Locating the pressure at which Si3N4 (I-43d) attains a prescribed lattice parameter a

The question here is at which pressure the lattice parameter a of Si3N4 (I-43d) reaches 6.3351 Å, within 0.0070 Å, and calculations with PET-MAD-S 1.6 in UPET are used to answer it. The calculations, however, can be carried out only at the settings 0, 5, 10, 15 and 20 GPa, and the answer must therefore be sought among these values.

A first calculation at 0 GPa yields 6.4450 Å.
It is known that pressure usually shortens the lattice parameters. With the current value too high, this fixes the side on which the search must continue, and the run with 5 GPa returned 6.4049 Å.
A straight line through the last two runs reaches the target at about 13.7 GPa. The nearest available setting is 15 GPa, which gives 6.3329 Å.
This meets the target 6.3351 Å within the tolerance, which concludes the search after three runs.